We searched 14 crystals of space group P4/mmm for one with a maximum zone-centre phonon frequency without LO shift of 199.97 cm⁻¹, within 20.00 cm⁻¹, calculating the maximum zone-centre phonon frequency without LO shift of each candidate in turn with PET-MAD-S 1.6 in UPET 0.3.1.

We started from the mean nearest-neighbour distance of the candidates, which earlier calculations had already provided, as given below.

```json
[
  {"candidate": "MgZn3Bi2S", "mean nearest-neighbour distance (Å)": 2.728},
  {"candidate": "Al2TeSe", "mean nearest-neighbour distance (Å)": 2.955},
  {"candidate": "RbCu4Te3", "mean nearest-neighbour distance (Å)": 2.737},
  {"candidate": "Cd3PtTeSe3", "mean nearest-neighbour distance (Å)": 2.816},
  {"candidate": "NaBr2Cl", "mean nearest-neighbour distance (Å)": 2.558},
  {"candidate": "BaAl4Si3", "mean nearest-neighbour distance (Å)": 2.666},
  {"candidate": "La2ScAlO6", "mean nearest-neighbour distance (Å)": 2.071},
  {"candidate": "In2CN", "mean nearest-neighbour distance (Å)": 2.350},
  {"candidate": "Sc3GaN4", "mean nearest-neighbour distance (Å)": 2.166},
  {"candidate": "CdGe3Te2S2", "mean nearest-neighbour distance (Å)": 2.834},
  {"candidate": "GaBiN2", "mean nearest-neighbour distance (Å)": 2.374},
  {"candidate": "RbMg2TlF6", "mean nearest-neighbour distance (Å)": 2.199},
  {"candidate": "Cs2GeSnI6", "mean nearest-neighbour distance (Å)": 3.247},
  {"candidate": "NbAlRu2", "mean nearest-neighbour distance (Å)": 2.669}
]
```

Among crystals of space group P4/mmm, earlier results indicated that the maximum zone-centre phonon frequency without LO shift was mostly lower where the mean nearest-neighbour distance was larger. The search was guided by this.

The search began with MgZn3Bi2S. Its maximum zone-centre phonon frequency without LO shift was calculated as 287.00 cm⁻¹. That was too high, so a crystal with a larger mean nearest-neighbour distance came next: CdGe3Te2S2, whose mean nearest-neighbour distance was 2.834 Å. It gave 202.99 cm⁻¹. The search ended with CdGe3Te2S2, whose result of 202.99 cm⁻¹ met the target. It had taken two runs.